The aim is the biaxial strain in the (010) plane at which BaTi2PbO6 (Pmm2) has a mean nearest-neighbour distance of 2.0458 Å (tolerance 0.0005 Å). Runs were done with PBEsol in GPAW. Only -1.6, -0.8, 0, +0.8 and +1.6 % can be run, and nothing in between.

I began at −1.6 % and got 2.0470 Å.

Result of the first run is too high, and it was taken at the outermost setting. The search therefore continues on the only side left, with −0.8 %, giving 2.0447 Å. No setting hits the target. −1.6 % and −0.8 % are neighbours and bracket 2.0458 Å, but neither result is within the tolerance. The closest is −0.8 %, at 2.0447 Å. Linear interpolation between the two puts the target at about −1.18 %.